Identifying single layers with a target ionisation energy

Which of 8 single layers has an ionisation energy of 5.62 eV, within 0.04 eV? To answer this, the ionisation energy is calculated candidate by candidate at the PBE level using SIESTA 5.4.2.

Earlier calculations provide the band gap for every candidate, as summarised in the following table.

```json
[
  {"candidate": "GeSnBi4Te8", "band gap (eV)": 0.7},
  {"candidate": "ZrHfTiSe6", "band gap (eV)": 0.2},
  {"candidate": "PtSnSe2S2", "band gap (eV)": 0.8},
  {"candidate": "CdI2", "band gap (eV)": 2.5},
  {"candidate": "MnBi2Se4", "band gap (eV)": 0.8},
  {"candidate": "MoS3", "band gap (eV)": 1.1},
  {"candidate": "BiSbSe3", "band gap (eV)": 0.7},
  {"candidate": "MgCl2", "band gap (eV)": 6.2}
]
```

In the case of single layers, earlier work shows that a larger band gap is largely associated with a higher ionisation energy, and the search is steered accordingly.

GeSnBi4Te8 is calculated first and gives 5.07 eV.

With the value too low, a larger band gap is sought, and MoS3 (1.1 eV) is selected. It returns 6.20 eV.

Since the result lies above the target, the next candidate should have a smaller band gap. The choice is PtSnSe2S2 (0.8 eV), giving 5.60 eV.

The target is reproduced within the tolerance, and this crystal is accordingly selected.